Calculations with VASP, using rVV10, are performed candidate by candidate in order to find which of 10 crystals of space group P3m1 has a density of 5.9 g/cm³, within 0.1 g/cm³. The candidates, together with their mean atomic mass, already known, are set out below.

| candidate | mean atomic mass (u) |
|---|---|
| HfVSe2S2 | 75.2 |
| ReMo3Te4S4 | 92.7 |
| Si2GeSn | 61.9 |
| TiSnSeS3 | 57.0 |
| Re4Te5S3 | 123.3 |
| Bi5SbTe3Se3 | 148.9 |
| Bi5AsTe3Se3 | 145.0 |
| Bi5PTe3Se3 | 141.3 |
| WMoSe3S | 91.5 |
| WMoTeS3 | 83.9 |

Among crystals of space group P3m1, a higher mean atomic mass has generally gone together with a higher density in earlier results. The search makes use of this. Starting with WMoSe3S, one obtains a density of 7.3 g/cm³. Being too high, the result points towards a lower mean atomic mass. The choice falls on Si2GeSn (61.9 u), which gives 4.1 g/cm³. A straight line through the last two results puts the target at a mean atomic mass of about 78.6 u. Of the remaining candidates, HfVSe2S2 comes nearest (75.2 u), and it gives 5.7 g/cm³. A linear estimate places the target at a mean atomic mass of about 76.9 u, and the remaining candidate nearest to it is WMoTeS3, whose mean atomic mass is 83.9 u. Its result is 6.8 g/cm³. With four runs completed, the search has to be left unresolved. Its guiding rule and the results to date would place the mean atomic mass of the wanted crystal between 75.2 u and 83.9 u, a window that none of the candidates not yet tried occupies. The nearest approach was HfVSe2S2's 5.7 g/cm³.